Suppose we need the maximum atomic spin moment of MnSb (NiAs type) to be 3.358 μB, within 0.005 μB. Calculations with PBEsol in Quantum ESPRESSO tell us which thickness of a film with (10-10) faces achieves this. Calculations are available only at the following settings: 3.4, 6.9, 10.3 and 13.8 Å.

The first run, at 6.9 Å, gives 3.266 μB.

Since the result is too low and one point says nothing about the trend, we add a run at 13.8 Å. It gives 3.246 μB.

The result moved the wrong way, so the next run lies on the other side, at 3.4 Å, and gives 3.356 μB.

Since this agrees with 3.358 μB within the tolerance, the search is complete after three runs.